The question here is at which biaxial strain in the (001) plane the in-plane stress of FeNi (Cm) reaches 2.206 GPa, within 0.500 GPa. It is answered with PET-OMat-S calculations in UPET. For this question the available runs cover -2, -1, +1 and +2 % only.

The opening run is made at +2 % and comes out at 4.010 GPa. The value so far is too high, and since more stretching needs more tensile stress, the next setting to try is -1 %, which gives -2.409 GPa. A straight line through the last two runs reaches the target at about +1.2 %. The nearest available setting is +1 %, which gives 2.120 GPa. With this the result falls inside the tolerance, so no further runs are needed.